# Search for a target minimum direct gap among crystals of space group Cm

The aim is to find which of 11 crystals of space group Cm has a minimum direct gap of 1.85 eV, within 0.09 eV. The minimum direct gap is calculated with TPSS in VASP, one candidate at a time. All structures had first been relaxed using r2SCAN, and these calculations start from the relaxed geometries. The following table gives the known mean atomic mass of every candidate.

```
candidate	mean atomic mass (u)
AlGa3B2N6	28.48
Si7SnC8	25.71
Si4PbC5	37.96
MgCd2HgTe4	120.01
ScGa3O6	35.01
MgZnCd2S4	55.34
Cd4Te3Se	113.93
MgCd2HgSe4	95.70
Zr3Hf3N4O6	60.07
Si4GeC5	24.50
MgCd2HgS4	72.24
```

Earlier results for crystals of space group Cm indicate that the mean atomic mass and the minimum direct gap mostly move in opposite directions. Candidates with a higher mean atomic mass are therefore expected to have a smaller minimum direct gap.

The first candidate is MgCd2HgS4, whose minimum direct gap comes out as 1.29 eV. The result lies below the target, so the search turns to Si4PbC5, whose mean atomic mass of 37.96 u is lower. Its calculated value is 1.05 eV. The value for Si4PbC5 runs against the expected trend and lies further from the target. Other factors besides the mean atomic mass play a part, and the search continues. Because the last result is too low, the search moves to a crystal with a lower mean atomic mass, namely Si4GeC5 (24.50 u). The result is 1.92 eV. That result is within the tolerance, so this is the crystal that was sought.